Choosing the biaxial strain in the (001) plane for a target minimum direct gap in LiHO (P4/nmm)

We want to know at what biaxial strain in the (001) plane the minimum direct gap of LiHO (P4/nmm) comes to 4.829 eV, give or take 0.010 eV. To find out, we run r2SCAN+D4 in VASP. Runs can only be done at the following settings: -2, -1, 0, +1 and +2 %.

We start at 0 % and get 4.918 eV. We are above the target and do not yet know which way to go, so we also run at -1 %. That gives 4.970 eV. A linear estimate from the last two runs points to about +1.7 %. We take +2 %, the closest available setting, and get 4.825 eV. That falls within the tolerance, so the search is finished.

Below is the full list of runs, kept in the order in which they were made.

```
strain (%),minimum direct gap (eV)
0,4.918
-1,4.970
2,4.825
```